Which of 13 crystals that contain yttrium has a density of 5.967 g/cm³, within 0.070 g/cm³? The density is calculated with SevenNet-0+D3(BJ) in SevenNet, one candidate at a time.

The following table gives the known mean atomic mass of every candidate.

```json
[
  {"candidate": "Y2Zr2O7 (Fd-3m)", "mean atomic mass (u)": 42.93},
  {"candidate": "Ba2YNbO6 (Fm-3m)", "mean atomic mass (u)": 55.25},
  {"candidate": "LuYO3 (R-3c)", "mean atomic mass (u)": 62.37},
  {"candidate": "LaYZr2O7 (Imma)", "mean atomic mass (u)": 47.48},
  {"candidate": "LaYAlGaO6 (R3)", "mean atomic mass (u)": 42.05},
  {"candidate": "YScAl2O6 (P2_1/c)", "mean atomic mass (u)": 28.38},
  {"candidate": "Y3ScAl4In4N12 (P3m1)", "mean atomic mass (u)": 43.62},
  {"candidate": "LaYAl2O6 (I-42m)", "mean atomic mass (u)": 37.78},
  {"candidate": "La2YTaO7 (Cmmm)", "mean atomic mass (u)": 59.97},
  {"candidate": "YScGaN3 (P3m1)", "mean atomic mass (u)": 40.93},
  {"candidate": "YScN2 (P4/mmm)", "mean atomic mass (u)": 40.47},
  {"candidate": "YNbO4 (P2/c)", "mean atomic mass (u)": 40.97},
  {"candidate": "LaLuY2O6 (P3m1)", "mean atomic mass (u)": 58.77}
]
```

Earlier results for crystals that contain yttrium show that those with a higher mean atomic mass mostly have a higher density. This guides the choice of candidates.

The search begins with LaLuY2O6, and the result is 7.011 g/cm³. This is too high, so a crystal with a lower mean atomic mass is taken next: LaYZr2O7, with 47.48 u. It gives 5.680 g/cm³. The value is too low. Moving to a higher mean atomic mass, we calculate Ba2YNbO6, whose mean atomic mass is 55.25 u, and obtain 5.942 g/cm³. The search ends here after three runs: this crystal meets the target.